# Choosing pressure to set the volume per atom of TiSnPb2S6 (Amm2)

Question: what pressure gives TiSnPb2S6 (Amm2) a volume per atom of 26.9 Å³, within 0.3 Å³? The runs below use AM05 as implemented in VASP. Available settings: 0, 1, 2 and 4 GPa. Calculations at other settings are not possible.

At 0 GPa, the result is 28.3 Å³.

The value so far is too high. Since pressure lowers the volume per atom, I moved to 1 GPa, which gives 26.8 Å³.

It matches the target of 26.9 Å³ within the tolerance. Search complete.

I estimate by interpolation that exactly 26.9 Å³ corresponds to about 0.93 GPa.